The pressure is varied until the change in volume per atom of AlGaSe5 (I-4) comes to −3.7 %, within 0.2 %. The runs use r2SCAN in the unnamed code. Runs can only be done at 0.5, 1, 1.5 and 2 GPa.

The first setting is 0.5 GPa, and it gives −2.1 %. An end setting was tried first, and the value it gave lies above the target. The remaining candidates are therefore all on one side. 1 GPa is next and yields −3.8 %. This is within the tolerance, and the search ends after two runs. Between the runs, the value would be exactly −3.7 % at about 0.971 GPa, by interpolation.